**Finding the share of Ge replaced by Si that gives Ge5SnN8 (Pm) a target formation energy**

This workflow looks for the share of Ge replaced by Si that brings the formation energy of Ge5SnN8 (Pm) to -0.45 eV/atom, with a tolerance of 0.04 eV/atom. The calculations use PET-OMat-S+D3(BJ) in UPET. No run can be made at settings other than 0, 40, 60, 80 and 100 %.

The starting point is 60 %, and the result there is -0.60 eV/atom. The result lies below the target. With only one run, the direction is not yet known, so the next run is placed at 0 %. It gives -0.11 eV/atom. A straight line through the last two runs reaches the target at about 42 %. The nearest available setting is 40 %, which gives -0.44 eV/atom. The search is complete after three runs, because this value is within the tolerance.